At which thickness of a hydrogen-capped film with (11-20) faces does the ionisation energy of SiGe3 (R3m) reach 4.656 eV, within 0.030 eV? Calculations with r2SCAN in GPAW 26.7.0 answer this. Only the values 4, 6, 7.9 and 9.9 Å can be sampled in the calculations.

The search begins at 9.9 Å, which gives 4.562 eV. Run one used the outermost setting, and the value came out too low. The remaining settings are all on one side. The search moved to 6 Å. This run gave 4.785 eV. Since the target falls between the values at 6 Å and 9.9 Å, the next run is at 7.9 Å. It gives 4.638 eV. The value is within the tolerance. No further runs are needed. The search took three runs.